I look for a band gap of 2.096 eV, within 0.080 eV, among 11 films with (010) faces. Each candidate is calculated separately with PBE in Quantum ESPRESSO.

The mean nearest-neighbour distance of every candidate is already known from earlier calculations. I list them here.

\begin{tabular}{lrrr}
\hline
candidate & crystal structure & film & mean nearest-neighbour distance (Å) \\
\hline
MgZn2CdO4(010) & Cm & 5.1 Å & 1.95 \\
SiCO4(010) & Cc & 3.9 Å & 1.43 \\
Y2ScInN4(010) & Cm & 8.4 Å & 2.20 \\
Pt2SiGe(010) & Pmc2\_1 & 12.2 Å & 2.42 \\
Zr3Ru2WSi3(010) & Amm2 & 17.8 Å & 2.58 \\
Ta2ReW2Mo(010) & – & 14 Å, Re at the surface & 2.70 \\
MnIrSi(010) & Pnma & 3.9 Å & 2.45 \\
AgBiS(010) & Pnma & 4.4 Å & 2.46 \\
Cd3TeSeS(010) & Imm2 & 8.9 Å & 2.62 \\
NbVO5(010) & Cm & 5.6 Å & 1.73 \\
Nb2WMo(010) & Cmm2 & 4.6 Å & 2.65 \\
\hline
\end{tabular}

Previous results for films with (010) faces link mean nearest-neighbour distance and band gap. Those with a larger mean nearest-neighbour distance mostly have a smaller band gap, and I choose on that basis.

Starting with MnIrSi(010): 0.000 eV. Below target. The next choice is NbVO5(010), with a smaller mean nearest-neighbour distance of 1.73 Å, giving 2.124 eV. This crystal meets the target. Done after two runs.